The question is at which thickness of a film with (11-20) faces the mean nearest-neighbour distance of MgZnO2 (R3m) reaches 1.9153 Å, within 0.0020 Å. Calculations with MACE-MPA-0 in MACE 0.3.16 answer it. Only the settings 4.9, 6.5, 8.2 and 9.8 Å are available for runs.

A first run at 6.5 Å gives 1.9296 Å.
This is above the target. A second point is needed to see the trend. It is taken at 8.2 Å and gives 1.9435 Å.
The target lies the other way. The run at 4.9 Å gives 1.9152 Å.
This matches the target of 1.9153 Å closely enough. The search ends.